## Dependence of the density of TiN (P6_3/mmc) on the strain along [11-20] under uniaxial stress and choice of a working point

For TiN (P6_3/mmc), the strain along [11-20] under uniaxial stress is to be found at which the density comes to 5.35 g/cm³ ± 0.01 g/cm³. Each setting is calculated with PBEsol in VASP 6.6.1. We can perform runs at -2, -1, 0, +1 and +2 %, but at no other settings.

At -1 %, the starting point, the calculation gives 5.39 g/cm³. The present result is too high, and stretching a crystal usually lowers its density. This points to +1 % as the next setting. There the value comes out at 5.32 g/cm³. A linear estimate from the last two points puts the target near +0.1 %, so the run is made at 0 %, the closest setting available, and gives 5.35 g/cm³. The deviation from the target is now within the tolerance. The search therefore ends after three runs.